# A target minimum direct gap among crystals that contain silicon

We search 10 crystals that contain silicon for a minimum direct gap of 3.3 eV, within 0.1 eV, calculating one candidate after another with PBEsol in SIESTA 5.4.2. Structure relaxation was done first, with r2SCAN, and the values here build on those structures. This table gives the known mean atomic mass for every candidate.

```
candidate      structure  mean atomic mass (u)
Ti2SiGeO8           Immm                 27.04
Si3GeO8               P1                 23.74
Si10GeSn              Cm                 39.35
VCoSi       half-Heusler                 45.99
Ga2SiGeO7             Cm                 32.01
ZrSiGe2O8           Cmmm                 32.71
SiC          zinc blende                 20.05
CdAg2SiSe4         I-42m                 84.01
Al2SiGeO7             Cm                 24.24
Mg4SiGeO8           P3m1                 23.28
```

In earlier results for crystals that contain silicon, the minimum direct gap was mostly smaller where the mean atomic mass was higher. This tells us which candidate to try next.

1. For Ti2SiGeO8, the first candidate, the minimum direct gap is 1.0 eV.
2. That is too low, so the next pick has a lower mean atomic mass: SiC, at 20.05 u. It gives 4.5 eV.
3. From the last two results, a straight line gives a mean atomic mass of about 22.45 u. Closest among the rest is Mg4SiGeO8 at 23.28 u, which gives 4.0 eV.
4. Too high, which points to a higher mean atomic mass. Al2SiGeO7, at 24.24 u, gives 3.6 eV.

Look at the interval first. The rule and the results put the wanted mean atomic mass between 24.24 u and 27.04 u. Then look at what is still untried: none of it lands in that interval. That leaves Al2SiGeO7 as the closest result, at 3.6 eV, after four runs.